Calculations with mBJ in VASP 6.6.1 are used to find the pressure at which the band gap of Mg3ZnCd4Te8 (I-4m2) comes to 2.42 eV, within 0.01 eV. All geometries had first been relaxed with PBEsol, a different method from the one used here. The available runs cover 0, 0.5, 1 and 1.5 GPa and nothing in between.

At 0 GPa, the first calculation yields 2.31 eV. With the first run at an extreme setting already falling short, the search can move in one direction only. It continues with 0.5 GPa and obtains 2.35 eV. A linear estimate based on the last two runs lands at about 1.37 GPa, so the next run uses 1.5 GPa, the nearest available setting. It gives 2.41 eV. The value meets the target of 2.42 eV within the tolerance. The search is complete after three runs.